Identification of a crystal with a specified maximum zone-centre phonon frequency without LO shift among crystals of space group P4/mmm

Calculations with LDA in SIESTA were run one candidate at a time to find which of 10 crystals of space group P4/mmm gives a maximum zone-centre phonon frequency without LO shift of 267.28 cm⁻¹ within 20.00 cm⁻¹.

The table below records the mean nearest-neighbour distance of each candidate, as obtained in earlier calculations.

| candidate | mean nearest-neighbour distance (Å) |
|---|---|
| Ba2TiPbO6 | 2.16 |
| ZrWC2 | 2.22 |
| CaCuO2 | 2.03 |
| InTlI2 | 3.53 |
| Sr2TiNbO6 | 2.11 |
| NiW | 2.61 |
| Fe2CoPd | 2.53 |
| Al4CoPt | 2.46 |
| Ge2SeS | 2.74 |
| CaCuSe2 | 2.56 |

The candidates were ordered using a trend found in earlier results for crystals of space group P4/mmm: those with a larger mean nearest-neighbour distance mostly had a lower maximum zone-centre phonon frequency without LO shift. The first candidate was InTlI2, with a maximum zone-centre phonon frequency without LO shift of 88.98 cm⁻¹. To bring the value up, a smaller mean nearest-neighbour distance was needed. Ge2SeS, at 2.74 Å, was calculated and returned 137.27 cm⁻¹. Too low. The next candidate, CaCuSe2, had a smaller mean nearest-neighbour distance (2.56 Å) and gave 261.27 cm⁻¹. The result met the target of 267.28 cm⁻¹ within the tolerance, so this was the crystal being sought.